The task is to find the pressure at which BeCdSi2P4 (I-4) has a change in volume per atom of -13.50 %, to within 0.50 %. Each run uses PBE in VASP. Runs can only be done at 4, 8, 12 and 16 GPa. Nothing in between is available.

The first run, at 4 GPa, gives -4.29 %. With the first run at an extreme setting giving too high a value, there was only one way to go, and 12 GPa was run next, giving -10.75 %. From a linear estimate through the last two points, the target lies near 15.4 GPa. The closest available setting, 16 GPa, yields -13.30 %. That is close enough to the target of -13.50 %, so the search stops here after three runs.